The mean nearest-neighbour distance of Si3Ge2SnC2 (Pm) depends on the biaxial strain in the (010) plane. Which biaxial strain in the (010) plane gives 2.061 Å, within 0.002 Å? r2SCAN calculations in GPAW are used to find out. Runs are available only at -1.6, -0.8, 0, +0.8 and +1.6 %.

At 0 %, the first run gives 2.048 Å. The value so far is too low. Since stretching a crystal usually moves its atoms apart, the next setting is +0.8 %. It gives 2.056 Å. A straight line through the two latest runs meets the target at about +1.30 %. At +1.6 %, the nearest setting, the run gives 2.064 Å. No available setting hits 2.061 Å. Between +0.8 % and +1.6 % the result crosses the target, but both ends fall outside the tolerance. Nearest: +1.6 %, 2.064 Å. Straight-line estimate: about +1.30 %.